**Finding the share of As replaced by P that gives ZnAlAsS (R3m) a chosen lattice parameter a**

The share of As replaced by P is adjusted until the lattice parameter a of ZnAlAsS (R3m) lies within 0.008 Å of 6.692 Å. Each run uses PBEsol as implemented in VASP 6.6.1. Only the settings 0, 33.3, 66.7 and 100 % are accessible in the calculations.

Starting at 33.3 %, the calculation returns 6.742 Å. This value is too high. A single run does not show which way to go, so a second run is made at 0 %. It gives 6.793 Å. Drawing a straight line through the last two points places the target near 66 %. At 66.7 %, the nearest setting, the result is 6.691 Å. The result meets the target of 6.692 Å within the tolerance. No further run is needed, and the search ends after three runs.